The target is a band gap of 1.50 eV for GaInO3 (R-3), with a tolerance of 0.03 eV. The setting to be varied is the biaxial strain in the (0001) plane. All runs use PBEsol in ABINIT 10.8.3. Calculations are available only at the following settings: -2.4, -1.2, 0, +1.2 and +2.4 %.

The first setting is 0 %. It gives 1.65 eV.

The value is above the target. The direction to move is not yet known, so we try −1.2 %. The result is 1.76 eV.

A linear estimate from the last two results points to about +1.6 %. We take the closest setting, +1.2 %, and obtain 1.50 eV.

That value falls within the tolerance, and the search stops here.

The table below lists all runs described above, in the order in which they were made.

| strain (%) | band gap (eV) |
|---|---|
| 0 | 1.65 |
| −1.2 | 1.76 |
| 1.2 | 1.50 |